The aim is to find the strain along [110] under uniaxial stress at which the volume per atom of MgO (rock salt) equals 9.448 Å³ to within 0.010 Å³. Calculations were performed with PBEsol in Quantum ESPRESSO. The computed settings are restricted to 0, +1.2, +2.4 and +3.6 %.

The first run, at 0 %, gives 9.370 Å³. The result is too low. The side of the next step is fixed by the fact that stretching a crystal usually gives it more volume, and the run at +2.4 % gave 9.517 Å³. A straight line through the last two runs reaches the target at about +1.3 %. The nearest available setting is +1.2 %, which gives 9.443 Å³. The result agrees with the target of 9.448 Å³ within the tolerance, so no further runs were made.